Selection of a crystal with a given electron affinity from single layers

An electron affinity of 4.12 eV, to within 0.10 eV, is sought among 9 single layers. One candidate at a time is calculated with r2SCAN in VASP 6.6.1. The crystal structures were relaxed beforehand with PBE. The band gap of each candidate is known from earlier calculations and is listed in the following table.

| candidate | band gap (eV) |
|---|---|
| Zr2SnS6 | 1.0 |
| Al2SeS | 2.4 |
| TiBrN | 0.9 |
| ZrBrN | 2.2 |
| Hf3Se5S | 1.0 |
| HfBrN | 2.5 |
| WMoSe2S2 | 1.6 |
| InI | 2.5 |
| Mg2Br3Cl | 5.7 |

The choice is guided by earlier results for single layers, in which the electron affinity is mostly smaller where the band gap is larger.

For InI, the first candidate, an electron affinity of 2.61 eV is calculated. As the value lies below the target, TiBrN is selected, having a smaller band gap of 0.9 eV. It gives 5.72 eV. A straight line through the last two results puts the target at a band gap of about 1.7 eV. Of the candidates left, WMoSe2S2 comes nearest, at 1.6 eV. It gives 4.07 eV. This crystal is accordingly taken as the one that was looked for, and no further crystals are examined.